# Finding the biaxial strain in the (0001) plane that gives K6ZnSe4 (P6_3mc) the wanted volume per atom

Here's a search for the biaxial strain in the (0001) plane at which K6ZnSe4 (P6_3mc) has a volume per atom of 32.808 Å³ (tolerance 0.060 Å³). All runs are PBE, done in VASP. We can only run at -1.5, -0.75, 0, +0.75 and +1.5 %, which means the closest match among those is the best we can report.

The first run, at 0 %, gives 33.365 Å³. The value so far is too high. Since stretching a crystal usually gives it more volume, the next setting to try is -1.5 %, which gave 32.815 Å³. That sits within the tolerance of the target, so no further runs are needed. Total: two runs.